The question addressed is at which biaxial strain in the (0001) plane the density of Si3Sn (P3m1) reaches 3.635 g/cm³, within 0.009 g/cm³. This is answered by vdW-DF-cx calculations in SIESTA. The runs are limited to -2.4, -1.6, -0.8 and 0 %, and no other settings can be calculated.

A first run was made at -2.4 %, giving 3.656 g/cm³.

The value obtained so far is too high. Since stretching a crystal usually lowers its density, the next run is made with -1.6 %, which gives 3.610 g/cm³. Between the neighbouring settings -2.4 % and -1.6 %, the results pass the target of 3.635 g/cm³, yet neither is within the tolerance. It is estimated by linear interpolation that the target is reached at about -2.03 %. The closest value obtained is 3.656 g/cm³, with -2.4 %.